At which biaxial strain in the (001) plane does the strain normal to the plane of TaNb2VO10 (Pm) come to 0.186 %? We accept results within 0.070 %. The calculations use PBE in CP2K 2026.2. Only the following settings are possible for the runs: -1.5, -0.75, +0.75 and +1.5 %.

The first run is at +0.75 %. It gives -0.302 %. The result was too low, so the setting had to change. From physics, a crystal that is stretched in a plane usually gets thinner across it. This points to -1.5 %, which gave 0.774 %. We draw a straight line through the last two results. It meets the target at about -0.27 %. So we run at -0.75 %, the closest available setting, and get 0.188 %. That is close enough to the target of 0.186 %. The search stops here.